The task is to find the pressure at which SiGe2 (C2/m) has a mean nearest-neighbour distance of 2.3518 Å, within 0.0030 Å. Calculations with Tersoff, run in LAMMPS 22 Jul 2025, provide the answer. The available runs cover 0, 2, 4 and 8 GPa and nothing in between.

A first run at 0 GPa returns 2.3871 Å. So far the result is too high, and pressure usually brings the atoms closer together. That points the search toward 4 GPa, where the value becomes 2.3535 Å. This result falls inside the tolerance, and the search stops here.